Pressure as a route to a target lattice parameter a in ZnH6C2 (P2_1/c)

Calculations with rVV10 in VASP are used to find at which pressure the lattice parameter a of ZnH6C2 (P2_1/c) comes to 3.68 Å, within 0.01 Å. Runs could be performed at 1, 2, 3 and 4 GPa and at no other settings.

Starting at 3 GPa, the value obtained is 3.62 Å.

The value so far was too low. Since pressure usually shortens the lattice parameters, the next run moved to 1 GPa, which gave 3.75 Å.

On a straight line through the two latest results, the target falls at about 2.1 GPa, and the run at 2 GPa, the nearest available setting, gives 3.68 Å.

The result falls within the tolerance, which concluded the search.